The aim is to find the biaxial strain in the (001) plane at which Zr2NbN3 (Immm) has a density of 7.591 g/cm³, to within 0.010 g/cm³. Calculations were carried out with PET-MAD-S 1.6 in UPET. Only the following settings can be computed: -1.2, 0, +1.2 and +2.4 %.

The search begins at 0 %, where the result is 7.487 g/cm³. The result up to this point is too low. Given that stretching a crystal usually lowers its density, the setting -1.2 % is taken next, and it gives 7.588 g/cm³. The search ends at -1.2 %, where the value of 7.588 g/cm³ meets the target. In total, two runs were needed.